Calculations with PBEsol+D3, performed in PySCF, are used to determine the pressure at which AlAs (zinc blende) attains a band gap of 1.446 eV, within 0.004 eV. Before these calculations, the structures had been relaxed with PBEsol. The setting can take only the values 0, 1, 2 and 3 GPa, and no others are available for calculation.

The first run, at 0 GPa, gives 1.472 eV.
At the limit of the range the value obtained was higher than required. The search therefore moves inward to 1 GPa, for which the calculation gives 1.445 eV.
This result lies within the tolerance, and the search ended.
Interpolation between the runs places exactly 1.446 eV at about 0.96 GPa.